**Finding a crystal of chosen extinction coefficient at 589 nm among crystals that contain cadmium**

The aim is to find, among 8 crystals that contain cadmium, one with an extinction coefficient at 589 nm of 3.553, to within 0.100. The extinction coefficient at 589 nm is calculated with PBEsol in GPAW 26.7.0, one candidate at a time.

For each candidate, the band gap from earlier calculations is as follows.

```
candidate          structure  band gap (eV)
NaCdF3      cubic perovskite           2.41
Mg3Cd5Si4              P-43m           0.00
CdO                rock salt           0.00
CsCdF3      cubic perovskite           3.17
KCdF3       cubic perovskite           2.89
CdSnSe                  Cmme           0.00
CdCu2SiSe4             I-42m           0.33
RbCdF3      cubic perovskite           2.99
```

In crystals that contain cadmium, as earlier results show, a lower extinction coefficient at 589 nm mostly accompanies a larger band gap. The search uses this as a guide. A first calculation, for KCdF3, gives 0.000. Below target. Next is Mg3Cd5Si4, whose band gap is smaller, at 0.00 eV. It returns 3.590. Target met: Mg3Cd5Si4 gives 3.590, after two runs in all.